The aim here is to find the share of P replaced by As at which Mg2GeSnP4 (I-4) has a band gap of 2.102 eV, to within 0.040 eV. The runs were done with mBJ in VASP. The crystal structures were relaxed beforehand with r2SCAN, a different method from the one used for the values here. Calculations are available only at the following settings: 0, 25, 50, 75 and 100 %.

At 50 %, the starting point, the result is 1.907 eV.

The result lies below the target. To learn which way to move, a second run was made at 75 %, and it gives 1.650 eV.

A straight-line estimate through the last two runs lands at about 31 %. Since 25 % is the nearest available setting, that was run next, giving 2.124 eV.

The run at 25 % gives 2.124 eV, which lies within tolerance of the target, so the search stops after three runs.